The task is to find which of 10 crystals that contain selenium has an effective electron mass of 0.18 mₑ, give or take 0.02 mₑ. Each candidate is calculated in turn with PBEsol+D3, using GPAW. The crystal structures used here had been relaxed beforehand with a different method, PBE+D3(BJ).

Earlier calculations already provide the minimum direct gap of each candidate, as listed below.

| candidate | structure | minimum direct gap (eV) |
|---|---|---|
| BiSbTeSe2 | R3m | 0.32 |
| In2SeS | P-3m1 | 0.42 |
| InBiSe3 | P2_1/m | 0.39 |
| GaIn2Se3 | C2/m | 1.00 |
| Al8Se5S3 | P3m1 | 2.14 |
| Ga3SeS2 | C2/m | 1.12 |
| Sn2SeS3 | P3m1 | 1.02 |
| Al2SeS | P-6m2 | 2.24 |
| In2SeS | P-6m2 | 0.34 |
| Sb2SeSI2 | Pmn2_1 | 1.42 |

The choice of candidates is guided by what earlier results show for crystals that contain selenium: a larger minimum direct gap usually comes with a larger effective electron mass.

We start with Sb2SeSI2. Its effective electron mass is 0.31 mₑ. This is too high, so the next candidate should have a smaller minimum direct gap: Sn2SeS3, with 1.02 eV. It gives 0.32 mₑ. Contrary to what the minimum direct gap suggested, Sn2SeS3 takes the result further from the target. The rule of thumb has its limits, and we carry on. To bring the value down toward the target, we take In2SeS (P-3m1), with a smaller minimum direct gap of 0.42 eV. Its result is 0.08 mₑ. The result is below the target. Turning to a crystal with a larger minimum direct gap, we pick GaIn2Se3 (1.00 eV) and get 0.18 mₑ. This result is within the tolerance, and so this crystal is the answer to the search.